The question here is which of 13 crystals that contain germanium has a maximum zone-centre phonon frequency without LO shift of 323 cm⁻¹, within 20 cm⁻¹. The maximum zone-centre phonon frequency without LO shift is calculated one candidate at a time with PET-MAD-S 1.6 in UPET 0.3.1.

Earlier calculations give the mean nearest-neighbour distance for every candidate, as shown in the following table.

| candidate | structure | mean nearest-neighbour distance (Å) |
|---|---|---|
| Si3Ge2PbC2 | Cm | 2.11 |
| WGe2 | I4/mmm | 2.67 |
| ZrHfSiGe | Pmm2 | 2.72 |
| Ru4Si3Ge | R3 | 2.39 |
| TiWGeC | R3m | 2.27 |
| Si4GeSn3 | R3m | 2.50 |
| Si3Ge | R3m | 2.37 |
| ZrTaSiGe | Pmm2 | 2.65 |
| ZrTiSiGe | Pm | 2.58 |
| LaPt2GePb | Pmm2 | 2.73 |
| Ba2GePbF12 | C2/m | 2.04 |
| GePb3C2 | P2_1 | 2.39 |
| SiGeSn2 | R3m | 2.60 |

Earlier results for crystals that contain germanium show that those with a larger mean nearest-neighbour distance mostly have a lower value of the maximum zone-centre phonon frequency without LO shift. This was used to guide the choice of candidates. The first calculation is for Ba2GePbF12 and gives 628 cm⁻¹. The result lies above the target, so Ru4Si3Ge is tried next, as its mean nearest-neighbour distance is larger (2.39 Å). It gives 400 cm⁻¹. A straight line through the two latest results points to a mean nearest-neighbour distance near 2.51 Å. The remaining candidate closest to this is Si4GeSn3 (2.50 Å). The calculation yields 457 cm⁻¹. The result for Si4GeSn3 moved away from the target, against the rule of thumb, so the mean nearest-neighbour distance is not all that counts. The search goes on from here. Since the result is above the target, a crystal with a larger mean nearest-neighbour distance is chosen next. This is WGe2, whose mean nearest-neighbour distance is 2.67 Å, and it gives 265 cm⁻¹. A linear estimate points to a mean nearest-neighbour distance of about 2.62 Å. Among the remaining crystals, SiGeSn2 is closest (2.60 Å). For it, 335 cm⁻¹ is found. This is within the tolerance of the target, so this crystal is the one that was looked for.